### Searching zinc vacancies for a target defect formation energy

The goal is a defect formation energy of 3.1 eV, within 0.1 eV, among 10 zinc vacancies. Each candidate is calculated in turn, using MACE-MPA-0 in MACE.

Below, each candidate is listed with its outward shift of the neighbours from earlier calculations.

| candidate | crystal structure | defect | mean outward shift of neighbours (Å) |
|---|---|---|---|
| Zn2SeS | R3m | Zn vacancy (next to 3 S and 1 Se), cell of 27 atoms | -0.02 |
| Mg2ZnO3 | C2/m | Zn vacancy, cell of 35 atoms | 0.11 |
| ZnAl2O4 | spinel | Zn vacancy, cell of 27 atoms | 0.08 |
| MgZn2Te3 | Pmm2 | Zn vacancy (site 2 of 3), cell of 23 atoms | -0.12 |
| ZnCdSnO4 | Imma | Zn vacancy, cell of 27 atoms | 0.14 |
| ScZnGaO4 | R3m | Zn vacancy, cell of 27 atoms | 0.21 |
| NaScZn4N4 | P2/m | Zn vacancy (4-fold site), cell of 29 atoms | 0.14 |
| ZnCdHgS3 | P3m1 | Zn vacancy, cell of 23 atoms | 0.01 |
| Ti2ZnCdO6 | R3 | Zn vacancy, cell of 39 atoms | 0.15 |
| Zn2TeSe | R3m | Zn vacancy (next to 3 Se and 1 Te), cell of 27 atoms | -0.03 |

For zinc vacancies, earlier results mostly pair a larger outward shift of the neighbours with a higher defect formation energy. Candidates are picked with this in mind.

The first candidate is the Zn vacancy in Ti2ZnCdO6, with a defect formation energy of 4.0 eV. With the result too high, we turn to the Zn vacancy in ZnAl2O4, which has a smaller outward shift of the neighbours (0.08 Å). Result: 6.2 eV. The rule of thumb fails for the Zn vacancy in ZnAl2O4, whose result moved away from the target. Outward shift of the neighbours is not everything, so we keep going. With the result too high, we turn to the Zn vacancy in MgZn2Te3, which has a smaller outward shift of the neighbours (-0.12 Å). Result: 2.0 eV. Since the result falls short, the next pick has a larger outward shift of the neighbours: the Zn vacancy in Zn2TeSe at -0.03 Å, yielding 1.8 eV. The result of the Zn vacancy in Zn2TeSe moved away from the target, against the rule of thumb, so outward shift of the neighbours is not all that counts. The search continues. With the result too low, we turn to the Zn vacancy in ZnCdHgS3, which has a larger outward shift of the neighbours (0.01 Å). Result: 3.1 eV. The search is therefore over: this crystal meets 3.1 eV.